### Target transverse strain for VMnO4 (Cmcm) through adjustment of the strain along [100] under uniaxial stress

This section describes a search: at which strain along [100] under uniaxial stress does the transverse strain of VMnO4 (Cmcm) come to -0.7 %, within 0.1 %? The calculations were done with LDA, using VASP 6.6.1. We can run the calculation at -3, -1.5, +1.5 and +3 %, and at no other setting.

We start at -1.5 % and obtain 0.7 %. The result so far is too high, and a crystal that is stretched in one direction usually shrinks across it. On that basis the search continues with +1.5 %, which returns -0.7 %. This is within the tolerance, so the search ends here.